Among 15 crystals of space group Fm-3m that contain boron, one is sought whose density equals 3.74 g/cm³, to within 0.10 g/cm³. Candidates are calculated one after another with PBE, using VASP 6.6.1.

The table below gives the mean atomic mass, known in advance, for every candidate.

```
candidate  mean atomic mass (u)
ZnBH6                     10.28
RbB3H3                    17.27
BeB12                     10.67
Zr7B                      81.17
NaB12                     11.75
GaB12                     15.34
PdB6                      24.47
B6C                       10.98
WB12                      24.12
Ca2BO6                    20.77
Li6Tl2B                   51.25
B7C                       10.96
GaBO6                     22.07
NaTi2B6                   20.40
B                         10.81
```

The choice of candidates rests on earlier findings for crystals of space group Fm-3m that contain boron, according to which their mean atomic masses and densities mostly increase together.

Starting with ZnBH6, the calculated density amounts to 2.22 g/cm³.

As the result is too low, PdB6 is chosen next, its mean atomic mass of 24.47 u being higher. It produces 3.78 g/cm³.

With this value the search is complete, as this crystal meets the requirement.